Which of the crystals that contain titanium has the wanted maximum zone-centre phonon frequency without LO shift

The question: which of 16 crystals that contain titanium has a maximum zone-centre phonon frequency without LO shift of 558.7 cm⁻¹, within 20.0 cm⁻¹? The maximum zone-centre phonon frequency without LO shift is calculated with MACE-MPA-0 in MACE, for one candidate at a time. We start from known values. Earlier calculations give the volume per atom listed here for each candidate.

```
candidate    structure  volume per atom (Å³)
TiTeH2O6           R-3                   8.9
TiRuBi2O6         C2/m                  13.0
TiRu2Ge         P4/mmm                  14.1
TiBiO3            R-3c                  12.5
TiAl2Co         P4/mmm                  14.0
Ti3Al2Mo3C4       P3m1                  12.3
Ti2VC3          I4/mmm                   9.8
Ba3Zr2TiO9       P-3m1                  14.6
TiSiO4          I4_1md                   9.3
TiAl4Mo           Amm2                  15.4
ZrTiVN3           P3m1                  10.1
TiTaCN          P4/mmm                  10.3
TiVCo2Si2       Pmn2_1                  12.6
CaTi2PbO6        I-42m                  12.1
Sr2CaTi2O7        I4mm                  12.9
HfTiWC           P-6m2                  15.0
```

Earlier work on crystals that contain titanium helps here. In those crystals, the maximum zone-centre phonon frequency without LO shift mostly falls as the volume per atom rises. So we pick candidates accordingly.

The first candidate is TiAl4Mo. Its maximum zone-centre phonon frequency without LO shift comes out at 345.1 cm⁻¹.

That is too low. So we pick a crystal with a smaller volume per atom: TiAl2Co, whose volume per atom is 14.0 Å³. It gives 330.9 cm⁻¹.

So TiAl2Co moved us away from the target. The rule of thumb fails here, and the volume per atom is not the whole story. The search goes on. A smaller volume per atom should bring the value up. So we try CaTi2PbO6, at 12.1 Å³. The result is 777.0 cm⁻¹.

Drawing a straight line through the last two results suggests a volume per atom of about 13.0 Å³. Next is TiRuBi2O6, which comes nearest with 13.0 Å³. It returns 557.6 cm⁻¹.

That is the crystal we wanted. It took four runs.